The search described below seeks the strain along [1-100] under uniaxial stress at which ReMoSe2S2 (P-6m2) has a uniaxial stress of −0.969 GPa, within 0.200 GPa, with every run done with PBE+D3(BJ) in VASP 6.6.1. Runs are available at -1, -0.5, +0.5 and +1 % and at no other settings, which means the setting in question can only be one of these.

The first run, at +1 %, gives 1.608 GPa.

It is known that more stretching needs more tensile stress. With the current value too high, this pointed the search toward +0.5 %, and the run there gave 0.818 GPa.

From a straight line through the last two runs, the target should be reached at about −0.63 %. The next run is therefore made at −0.5 %, the nearest setting available, and gives −0.855 GPa.

Since the value is within the tolerance, the search ends at this run, having used three runs in total.